Searching among films with (11-20) faces for a prescribed ionisation energy

The ionisation energy is to be calculated, candidate by candidate, for 13 films with (11-20) faces until one matches 7.867 eV within 0.090 eV. All runs use PBE in VASP. The candidates and their band gap, as obtained in earlier calculations, are:

| candidate | crystal structure | film | band gap (eV) |
|---|---|---|---|
| SrGa2H2(11-20) | P-3m1 | 4.4 Å | 0.31 |
| ScAlN2(11-20) | R-3m | 9.2 Å | 0.97 |
| AlGaInP3(11-20) | P3m1 | 6.0 Å | 0.66 |
| LiGaS2(11-20) | R3m | 9.0 Å | 1.92 |
| AlInAs2(11-20) | R3m | 4.2 Å | 1.76 |
| K4NaCl5(11-20) | R-3m | 4.4 Å | 4.53 |
| KYF4(11-20) | R-3m | 4.0 Å | 6.55 |
| Si2Ge5C3(11-20) | R3m | 6.9 Å | 0.21 |
| Al3GaSb3As(11-20) | R3m | 4.3 Å | 1.48 |
| GaAlN2(11-20) | R3m | 7.9 Å | 1.79 |
| Cd2Hg2SeS3(11-20) | P3m1 | 8.5 Å | 1.25 |
| HfTiSi2C4(11-20) | P3m1 | 6.5 Å | 0.78 |
| Al4GaSb2As3(11-20) | R3m | 4.2 Å | 1.65 |

Among films with (11-20) faces, previous calculations indicate that those with a larger band gap tend to have a higher ionisation energy. The search uses this trend.

Starting with SrGa2H2(11-20), we obtain an ionisation energy of 3.487 eV. The result falls short of the target. We turn to K4NaCl5(11-20), whose band gap is larger at 4.53 eV, and obtain 6.102 eV. Since the value lies below the target, we choose KYF4(11-20), a crystal with a larger band gap (6.55 eV). It returns 7.846 eV. No further candidates need to be examined, since this crystal meets the tolerance.